### ZrCo2Si2 (I4/mmm): in-plane stress as a function of biaxial strain in the (001) plane

The question is at which biaxial strain in the (001) plane the in-plane stress of ZrCo2Si2 (I4/mmm) reaches -7.684 GPa, within 0.700 GPa. Calculations with PBEsol in GPAW 26.7.0 answer it. The permitted settings are -2, -1, +1 and +2 %. Runs at other settings are not possible.

At +1 % the result is 3.400 GPa. The result up to now is too high. The relevant fact is that more stretching needs more tensile stress. This points toward -2 %. At -2 % the value is -8.114 GPa. The tolerance is met. The search is complete after two runs.